Matching a prescribed maximum zone-centre phonon frequency without LO shift within crystals that contain sulfur

Calculations with MACE-MPA-0+D3(BJ) in MACE 0.3.16, carried out for one candidate at a time, are used to find which of 12 crystals that contain sulfur has a maximum zone-centre phonon frequency without LO shift of 488 cm⁻¹ within 10 cm⁻¹. From earlier calculations, the candidates have the following values of mean nearest-neighbour distance.

| candidate | mean nearest-neighbour distance (Å) |
|---|---|
| NaTaS3 (R3c) | 2.4036 |
| ZrHf2SnS8 (I-42m) | 2.4784 |
| Zn2Be3Cd2S7 (R3m) | 2.2033 |
| InCdSbS (R3m) | 2.6203 |
| Bi4Se3S3 (C2/m) | 2.8150 |
| TiS5 (Cmcm) | 2.2469 |
| HfSnSe2S2 (P2/m) | 2.5989 |
| MgCd2HgS4 (Cm) | 2.4919 |
| SiS2 (CdI2 type) | 2.2996 |
| Ga4TeSeS2 (Cm) | 2.4305 |
| Al2CS (P3m1) | 2.0184 |
| Tl8TeSe4S3 (P3m1) | 2.7097 |

Earlier calculations on crystals that contain sulfur indicate that mean nearest-neighbour distance and maximum zone-centre phonon frequency without LO shift mostly move in opposite directions: a larger mean nearest-neighbour distance usually accompanies a lower maximum zone-centre phonon frequency without LO shift. The candidates are chosen accordingly.

MgCd2HgS4 is taken first and gives 333 cm⁻¹. This is too low, so a crystal with a smaller mean nearest-neighbour distance is taken next: SiS2, whose mean nearest-neighbour distance is 2.2996 Å. It gives 490 cm⁻¹. This crystal thus meets the target of 488 cm⁻¹ within the tolerance and ends the search after two runs.